Finding the strain along [110] under uniaxial stress that gives Al2CoNi (P4/mmm) a chosen maximum atomic spin moment

For Al2CoNi (P4/mmm), what strain along [110] under uniaxial stress gives a maximum atomic spin moment of 0.285 μB within 0.007 μB? Calculations with WC, done in FLEUR, will tell us. Before these calculations, the structures had been relaxed with another method, PBEsol. The calculations can only be run at the following settings: -3, -2, -1 and 0 %.

The first run, at 0 %, gives 0.431 μB. With the starting setting at one extreme and its result too high, the remaining options all lay in one direction. Following that direction, −1 % was run next and gave 0.425 μB. That was a step the right way, yet too small. The next run is further on, at −3 %, and it yields 0.283 μB. That is close enough to the target of 0.285 μB, and no further runs were needed. In total the search took three runs. An interpolation between the runs suggests that about −2.97 % would give exactly 0.285 μB.